Among 17 crystals of four elements, we are looking for a band gap of 2.206 eV, within 0.100 eV, calculating one candidate after another with RPBE in GPAW. The crystal structures were relaxed beforehand with PBE. Below is the mean atomic mass for every candidate, known before the search starts.

```
candidate   structure  mean atomic mass (u)
MgZnSn2O6          R3                 42.31
V3MnAg2O8         R3m                 39.39
GaCuPCl           R3m                 49.92
ZnGa4CdO8        C2/m                 41.76
ZnAl4CdO8        C2/m                 29.55
AlGa2InO6          Cm                 37.72
HfMoCN            R3m                 75.11
Ba2LaNbS6        C2/m                 69.88
YGa2InO6           Cm                 43.92
TiTaSiC           R3m                 67.23
Mg2TiSiO6          R3                 22.06
NbCo2NiSi2     Pmn2_1                 54.27
Ba2TiSnO6       Fm-3m                 53.72
CaHf2PbO6       I-42m                 70.03
Fe2Co4SiPb       R-3m                 72.84
YAl2InO6           R3                 35.37
Si8GeSn6C          Cm                 63.85
```

Previous calculations on crystals of four elements show a pattern: where the mean atomic mass is higher, the band gap is mostly smaller. This steers our choice.

Our first calculation, for GaCuPCl, gives 1.466 eV.

The value is too low, so we went for ZnGa4CdO8, which has a lower mean atomic mass of 41.76 u. It gives 0.817 eV.

The rule of thumb did not hold for ZnGa4CdO8, whose result is further from the target. Other factors besides the mean atomic mass play a part, so we keep going. Since we fell short, the next candidate is ZnAl4CdO8, whose mean atomic mass is lower at 29.55 u. It comes out at 2.512 eV.

From the last two points, a straight line suggests a mean atomic mass of about 31.75 u. We picked YAl2InO6, the closest remaining candidate at 35.37 u, and got 3.342 eV.

The result for YAl2InO6 moved away from the target, against the rule of thumb, so the mean atomic mass is not all that matters. We carry on with the search. To bring the value down to the target, we chose a crystal with a higher mean atomic mass, namely V3MnAg2O8 at 39.39 u. The result is 0.421 eV.

A straight line through the last two results puts the target at a mean atomic mass of about 36.93 u. Of the candidates left, AlGa2InO6 comes closest, with 37.72 u, and it gives 2.146 eV.

With that, we have found the crystal we wanted, and no further candidates need checking.